Which of the molybdenum vacancies has the wanted defect formation energy?

The aim is to find, among 10 molybdenum vacancies, a crystal whose defect formation energy is 5.8 eV within 0.1 eV. We calculate one candidate after another, using rev-vdW-DF2 in VASP 6.6.1.

From earlier calculations, the outward shift of the neighbours of each candidate is already known, and the table below lists these values.

```
candidate	crystal structure	defect	mean outward shift of neighbours (Å)
Mo3SnS8	P-6m2	Mo vacancy (site 1 of 2), cell of 35 atoms	0.04
VMoTe4	P-6m2	Mo vacancy, cell of 23 atoms	-0.07
TiMoTe4	P-6m2	Mo vacancy, cell of 23 atoms	-0.06
MoTeS	P3m1	Mo vacancy (site 2 of 4), cell of 35 atoms	-0.01
MoTe2	P6_3/mmc	Mo vacancy, +2% biaxial strain in the (0001) plane, cell of 23 atoms	-0.04
WMoTe3Se	P3m1	Mo vacancy, cell of 23 atoms	-0.03
Mo2TeS3	P3m1	Mo vacancy (next to 3 S and 3 Te), cell of 23 atoms	-0.06
Mo4Se7S	P3m1	Mo vacancy (site 4 of 4), cell of 35 atoms	0.04
MoSe2	P6_3/mmc	Mo vacancy, cell of 23 atoms	-0.06
WMoTe3S	P3m1	Mo vacancy, cell of 23 atoms	-0.09
```

Within molybdenum vacancies, earlier results show the outward shifts of the neighbours and defect formation energies mostly rising together, with a larger outward shift of the neighbours usually meaning a higher defect formation energy. This is what guides our choice.

The first candidate is the Mo vacancy in WMoTe3S, and its defect formation energy comes out as 2.8 eV. The result is below the target, so we pick a crystal with a larger outward shift of the neighbours. The Mo vacancy in Mo3SnS8, at 0.04 Å, gives 5.8 eV. With this result inside the tolerance, the search has found its crystal after two runs.